I searched for the share of Zr replaced by Sn that gives Zr3GeO8 (I-42m) a density of 6.077 g/cm³, accepting a deviation of 0.050 g/cm³. All runs used PBEsol with GPAW. Calculations can only be run at the following settings: 0, 33.3, 66.7 and 100 %.

At 33.3 %, the calculation gives 6.414 g/cm³. The value is above the target. Since one point does not indicate the direction, I tried 66.7 % next, which gave 6.748 g/cm³. The direction was wrong, so I tried 0 % on the other side instead, which gave 6.068 g/cm³. This meets the target within the tolerance. The search is complete after three runs. If one interpolates between the runs, a value of exactly 6.077 g/cm³ corresponds to about 0.9 %.